Using PBE in VASP, I look for the strain along [001] under uniaxial stress at which the density of TiC (rock salt) equals 4.82 g/cm³, within 0.01 g/cm³. You can choose among -2, -1, 0, +1 and +2 %, since these are the settings at which runs can be done.

The first calculation is at +1 %. It gives 4.85 g/cm³.

The value so far is too high. Since stretching a crystal usually lowers its density, I know which side to search on, and I try +2 % next. It gives 4.82 g/cm³. This is within the tolerance of the target, so I stop here after two runs.